At which biaxial strain in the (0001) plane does the mean nearest-neighbour distance of Ga8Se5S3 (P3m1) reach 2.398 Å, within 0.001 Å? This section answers the question with r2SCAN+D3(BJ) calculations in VASP. Calculations are available only at -1, 0, +1 and +2 %.

A first calculation at +2 % yields 2.423 Å.

So far the value is too high. It is known that stretching a crystal usually moves its atoms apart. The next run accordingly used 0 % and obtained 2.406 Å.

A straight line through the previous two results crosses the target at about −0.9 %. Taking the nearest available setting, −1 %, yields 2.398 Å.

This meets the target 2.398 Å within the tolerance, and no further run is needed.